The search looks for the pressure that brings the minimum direct gap of CdTe (zinc blende) to 0.999 eV within 0.010 eV, using PBE calculations in FLEUR MaX-R8.1. Geometries were relaxed with PBEsol in a preceding step. Runs are possible only at 0, 1, 2 and 4 GPa.

A first run at 2 GPa yields 0.885 eV. The result lies below the target, and a single run gives no direction. The run at 1 GPa gives 0.822 eV. From a straight line through the last two results, the target lies near 3.8 GPa. At 4 GPa, the closest available setting, the result is 0.997 eV. This meets the target 0.999 eV within the tolerance. The search ends here, after three runs.